Target: a defect formation energy of 3.1 eV, within 0.1 eV, among 10 point defects in crystals that contain tin. Candidates are calculated one at a time with PBE+D3(BJ) in CP2K. The table below lists the maximum shift of a host atom of every candidate, taken from earlier calculations.

```
candidate  crystal structure                                                                      defect  max. shift of a host atom (Å)
Sn2Se3S                 P3m1                                                 S vacancy, cell of 23 atoms                            0.6
Ca2SnPCl3             P4/mmm                        Cl vacancy (next to 2 Ca and 2 Sn), cell of 27 atoms                            0.8
RbKSn2O3                R-3m  K-on-Rb antisite, +1% biaxial strain in the (0001) plane, cell of 28 atoms                            0.0
SnAs               rock salt                                         Sn-on-As antisite, cell of 32 atoms                            0.1
SnSeS                   Imma                                          Se-on-S antisite, cell of 24 atoms                            0.0
Si5SnC6                 P3m1                                         Si-on-Sn antisite, cell of 48 atoms                            0.2
SrSnO3      cubic perovskite                                           Li interstitial, cell of 41 atoms                            0.4
GeSn2Se6                C2/m                                         Ge-on-Sn antisite, cell of 27 atoms                            0.1
Sn4Se3S5                  Cm                                   S vacancy (site 1 of 4), cell of 23 atoms                            0.6
Si3SnC4                P-43m                                          Si-on-C antisite, cell of 32 atoms                            0.3
```

For point defects in crystals that contain tin, earlier results indicate that maximum shifts of a host atom and defect formation energies mostly rise together. Candidates are chosen accordingly.

1. The Si-on-C antisite in Si3SnC4 is calculated first: 2.9 eV.
2. That is too low. Next comes a crystal with a larger maximum shift of a host atom: the Li interstitial in SrSnO3, at 0.4 Å. It gives 0.2 eV.
3. Against the rule of thumb, the Li interstitial in SrSnO3 lies further from the target. So maximum shift of a host atom does not decide alone. The search goes on. We are below the target, so we go to the S vacancy in Sn2Se3S, whose maximum shift of a host atom is larger at 0.6 Å. This gives 1.5 eV.
4. From a straight line through the last two points, the target corresponds to a maximum shift of a host atom of about 0.8 Å. The Cl vacancy in Ca2SnPCl3, at 0.8 Å, comes nearest among those left and yields 3.1 eV.

With a target of 3.1 eV, this crystal meets the criterion, and no further crystals are needed.